We want the share of Mo replaced by W at which NbMo3Se8 (Pmm2) has a lattice parameter c of 5.7924 Å, to within 0.0006 Å, and we find it with r2SCAN+D3(BJ) calculations in GPAW 26.7.0. Runs are possible at 0, 33.3, 66.7 and 100 %, and at no other settings.

The search opens at 33.3 %, with a result of 5.7909 Å. That lies below the target. To see which way to go, a second run is made at 66.7 %, and it gives 5.7850 Å. Since the value drifted further from the target, we switch to the other side, at 0 %, and get 5.7927 Å. At 0 % the value is 5.7927 Å, close enough to 5.7924 Å. The search took three runs. To hit 5.7924 Å exactly, interpolation between the runs points to roughly 5.6 %.